A target degree of spin polarisation near the Fermi level among crystals that contain tin

The goal is to find, among 10 crystals that contain tin, one with a degree of spin polarisation near the Fermi level of 58.5 % to within 2.0 %. We compute the degree of spin polarisation near the Fermi level candidate by candidate, using r2SCAN in GPAW. So we start from what earlier calculations give for the volume per atom of each candidate:

```
candidate	structure	volume per atom (Å³)
MnPtSn	P4_2/mmc	20.338
MnAu2Sn	Heusler	18.755
BaFe2SnO6	P4/mmm	11.816
CuRu2Sn	Heusler	14.719
MnCu2Sn	Cmcm	15.059
VRh2Sn	I4/mmm	15.369
CoCu2SnSe4	I-42m	22.710
MnCu2SnTe4	I-42m	29.274
ZnCuSn2O6	R3	11.323
MnCo2Sn	Heusler	13.225
```

Earlier results for crystals that contain tin show that those with a larger volume per atom mostly have a lower degree of spin polarisation near the Fermi level, so we use that to choose.

The first candidate is MnPtSn, and it gives 5.9 %. The result lies below the target. The next candidate therefore has a smaller volume per atom, namely ZnCuSn2O6 at 11.323 Å³, and gives 100.0 %. From a straight line through the last two results, we'd want a volume per atom around 15.299 Å³. That points to VRh2Sn (15.369 Å³), with a result of 58.8 %. So the search is over, since this crystal is the one being looked for.